## Searching films with (100) faces for a wanted electron affinity

Which of 12 films with (100) faces has an electron affinity of 4.1 eV, within 0.1 eV? We calculate the electron affinity with PBE in CP2K 2026.2, one candidate at a time. First, the band gap of every candidate. Earlier calculations give these values:

```
candidate         crystal structure                     film  band gap (eV)
HfTiO4(100)                      C2                    9.7 Å            3.0
HfSnO4(100)                    Cmmm                   13.4 Å            1.2
SiGe(100)                      Pmma          4.0 Å, H-capped            2.2
Ba4In2Te2S5(100)             P4/mbm                   12.7 Å            2.1
Sr2HfTiO6(100)                 I4/m                    8.5 Å            2.9
KAlHF3(100)                       –    7 Å, H at the surface            5.6
MgZnO2(100)                  Pmn2_1                    9.9 Å            2.0
ScAl3O6(100)                      –  12 Å, Sc at the surface            4.5
LaAlO3(100)                  I4/mcm                    8.1 Å            3.8
HfSiO4(100)                   I-4m2                    3.7 Å            3.8
MgSiN2(100)                  Pna2_1                    5.3 Å            2.3
YTaO4(100)                    I-4m2                    6.0 Å            1.8
```

We can lean on earlier results for films with (100) faces. In those, crystals with a larger band gap mostly had a smaller electron affinity. The choice follows this trend.

1. The first candidate is Sr2HfTiO6(100). Its electron affinity comes out as 3.1 eV.
2. Too low. The next candidate should have a smaller band gap. We choose YTaO4(100), whose band gap is 1.8 eV, and get 3.7 eV.
3. From the last two results, a straight line points to a band gap of roughly 1.1 eV. We take HfSnO4(100), with 1.2 eV, as the closest. It gives 6.3 eV.

After three runs, the search stops here without a match. The results so far, read together with the rule that guided the search, put the wanted band gap between 1.2 eV and 1.8 eV. None of the untried candidates falls in that range. The closest result was for YTaO4(100), at 3.7 eV.